### Determination of the share of N replaced by As at which GaN (wurtzite) attains a specified lattice parameter c

At which share of N replaced by As does the lattice parameter c of GaN (wurtzite) come to 5.82 Å, to within 0.07 Å? This is answered here by PET-OMAD-S calculations using UPET 0.3.1. Runs are limited to the following settings: 0, 33.3, 50, 83.3 and 100 %.

A first calculation is made at 83.3 %, with the result 6.34 Å.

Too high a value is obtained, and with one run alone the direction cannot be judged. A second run at 100 % gives 6.59 Å.

The last two runs, joined by a straight line, put the target at roughly 49 %. The run is made at 50 %, the nearest available setting, and gives 5.83 Å.

With this result inside the tolerance, the search is complete after three runs.